Which of 15 crystals that contain gallium has a density of states near the Fermi level of 1.31 states/eV per atom, to within 0.03 states/eV per atom? Each candidate is calculated in turn with PBEsol in VASP 6.6.1.

Each candidate's volume per atom is already known from earlier work and is given in the table below.

```json
[
  {"candidate": "GaGeSn2 (Cm)", "volume per atom (Å³)": 22.393},
  {"candidate": "SrGa3Pt (I4mm)", "volume per atom (Å³)": 20.143},
  {"candidate": "NbGa2Ru (I-4m2)", "volume per atom (Å³)": 14.886},
  {"candidate": "AlGaPt (R-3m)", "volume per atom (Å³)": 17.161},
  {"candidate": "Hf6Ga2Mo (P-62m)", "volume per atom (Å³)": 19.382},
  {"candidate": "Al2GaAs2N (P3m1)", "volume per atom (Å³)": 18.758},
  {"candidate": "Ga3Bi2As (P3m1)", "volume per atom (Å³)": 28.591},
  {"candidate": "TaGa3 (Cu3Au type)", "volume per atom (Å³)": 15.730},
  {"candidate": "GaCo3 (P6_3/mmc)", "volume per atom (Å³)": 10.978},
  {"candidate": "AlGaCo2 (Heusler)", "volume per atom (Å³)": 11.338},
  {"candidate": "GaIn3Bi4 (I-42m)", "volume per atom (Å³)": 28.389},
  {"candidate": "Al2GaSb2N (Cm)", "volume per atom (Å³)": 20.969},
  {"candidate": "AlGaB2P4 (Pmm2)", "volume per atom (Å³)": 15.870},
  {"candidate": "V2Ga2CoRe3 (R3m)", "volume per atom (Å³)": 13.325},
  {"candidate": "GaIn2Sb2N (P3m1)", "volume per atom (Å³)": 25.632}
]
```

Among crystals that contain gallium, a larger volume per atom has mostly gone with a lower density of states near the Fermi level in earlier results. The search uses this to pick the next candidate.

Starting with Ga3Bi2As, the result is 0.12 states/eV per atom. The result falls short of the target, so a crystal with a smaller volume per atom is needed. AlGaCo2, with 11.338 Å³, gives 0.59 states/eV per atom. Too low, so GaCo3 is chosen next for its smaller volume per atom of 10.978 Å³. Its result is 1.31 states/eV per atom. The search is complete after three runs, as this is the crystal sought.